With optB88-vdW in SIESTA, the minimum direct gap of 8 sheets that contain tin is calculated in turn to find one within 0.1 eV of 2.1 eV.

Earlier calculations give the mean nearest-neighbour distance of each candidate:

```json
[
  {"candidate": "SnO", "form": "single layer", "mean nearest-neighbour distance (Å)": 2.189},
  {"candidate": "SnO2", "form": "2 layers", "mean nearest-neighbour distance (Å)": 2.143},
  {"candidate": "SnSe2", "form": "single layer", "mean nearest-neighbour distance (Å)": 2.777},
  {"candidate": "ZrSnN2Cl2", "form": "single layer", "mean nearest-neighbour distance (Å)": 2.349},
  {"candidate": "HfSn2Se6", "form": "single layer", "mean nearest-neighbour distance (Å)": 2.738},
  {"candidate": "SnS2", "form": "single layer", "mean nearest-neighbour distance (Å)": 2.634},
  {"candidate": "SnSeS", "form": "single layer", "mean nearest-neighbour distance (Å)": 2.687},
  {"candidate": "Pt2SnS6", "form": "2 layers", "mean nearest-neighbour distance (Å)": 2.454}
]
```

Among sheets that contain tin, a larger mean nearest-neighbour distance mostly goes with lower values of minimum direct gap, according to earlier results. The search uses this. The search starts with SnSe2: 1.1 eV. The value is too low, so ZrSnN2Cl2 is tried next for its smaller mean nearest-neighbour distance of 2.349 Å. It gives 1.4 eV. That is too low, so a crystal with a smaller mean nearest-neighbour distance comes next: SnO2, with 2.143 Å. It gives 2.1 eV. After three runs, SnO2 reaches the target with 2.1 eV.